We want to find the pressure at which H3SeC4 (P2_1/c) has a maximum zone-centre phonon frequency without LO shift of 3152.43 cm⁻¹, give or take 3.00 cm⁻¹. To get there, we run rVV10 in the unnamed plane-wave code. The runs are limited to 0, 1.5, 3 and 6 GPa, with nothing in between.

Starting at 1.5 GPa, we get 3167.05 cm⁻¹.

We're over the target. To see which way things go, we try 6 GPa, and that gives 3206.83 cm⁻¹.

A straight line through the last two runs hits the target at about -0.2 GPa. The nearest setting we can use is 0 GPa, which gives 3152.62 cm⁻¹.

This is close enough to 3152.43 cm⁻¹, within the tolerance, so the search is done after three runs.